Aim: find the share of Cl replaced by Br at which Y2PCl3 (P4/mmm) has a formation energy of -1.65 eV/atom, within 0.01 eV/atom. The runs use PBEsol in VASP 6.6.1. We can run at 0, 33.3, 66.7 and 100 % and at no other settings.

At 0 % the calculation returns -1.80 eV/atom. Value too low on the first run, at the limit of the range. With only one side left to try, 33.3 % is the obvious next step. It returns -1.72 eV/atom. On a straight line through the last two results, the target would lie at about 62 %. The nearest setting to hand is 66.7 %. It gives -1.66 eV/atom. That is within the tolerance of the target, so the search stops here after three runs.